# On the biaxial strain in the (0001) plane needed for a given volume per atom in ZnSiN2 (R-3m)

Which biaxial strain in the (0001) plane gives ZnSiN2 (R-3m) a volume per atom of 9.040 Å³, within 0.020 Å³, is determined here by calculations with PBE in VASP 6.6.1. Runs could be performed at -1.6, -0.8, 0, +0.8 and +1.6 % and at no other settings.

Starting at 0 %, the value obtained is 8.806 Å³. The value so far was too low. Since stretching a crystal usually gives it more volume, the next run moved to +0.8 %, which gave 8.920 Å³. Drawing a straight line through the last two results puts the target near +1.64 %, so the next run is at +1.6 %, the closest setting available. It gives 9.036 Å³. Since this is within the tolerance of the target value, the search was complete after three runs.

Below, each of the runs described in this section is listed in the order in which it was made.

| strain (%) | volume per atom (Å³) |
|---|---|
| 0 | 8.806 |
| 0.8 | 8.920 |
| 1.6 | 9.036 |